# Selection of crystals that contain gallium by maximum zone-centre phonon frequency without LO shift

Among 11 crystals that contain gallium, one with a maximum zone-centre phonon frequency without LO shift of 373 cm⁻¹, within 20 cm⁻¹, was sought. Each candidate was calculated in turn with PET-MAD-S 1.6+D3(BJ) in UPET. The mean atomic mass of every candidate was already known and is listed below.

```
candidate,structure,mean atomic mass (u)
GaAlN2,P-4m2,31
Ga3In3WO12,R3,49
AlGa4Sb3AsP,Cm,78
GaIn2SbP2,P3m1,81
Ga3In3Sb2As4,Cm,91
Ga3InSb4,P3m1,101
GaInO3,Cmc2_1,47
Al4GaAsP4,R3m,38
GaCd2CuS4,I-42m,61
GaS,R3m,51
Al2Ga5As5P2,R3m,60
```

Candidates were chosen using a trend seen in earlier results for crystals that contain gallium, where a higher mean atomic mass mostly came with a lower maximum zone-centre phonon frequency without LO shift.

The first calculation, for GaInO3, gave a maximum zone-centre phonon frequency without LO shift of 724 cm⁻¹. To bring the value down, a higher mean atomic mass was needed. GaIn2SbP2, with a mean atomic mass of 81 u, came next and gave 364 cm⁻¹. The search ended here, since this crystal was the one being looked for.